At which pressure does the lattice parameter c of Zr2WMoS8 (P3m1) reach 23.7705 Å, within 0.0400 Å? Calculations with PBE+D3(BJ) in VASP answer this. Only the settings 0, 1, 2 and 3 GPa are available for a run, and the search stays within them.

The search begins at 0 GPa, which gives 24.1300 Å.

So far the value is too high. We know that pressure usually shortens the lattice parameters. This points to 2 GPa as the next setting, and it yields 23.5190 Å.

From a straight line through the last two points, the target lies at about 1.2 GPa. The nearest setting, 1 GPa, gives 23.7867 Å.

With this value inside the tolerance, no further run is needed.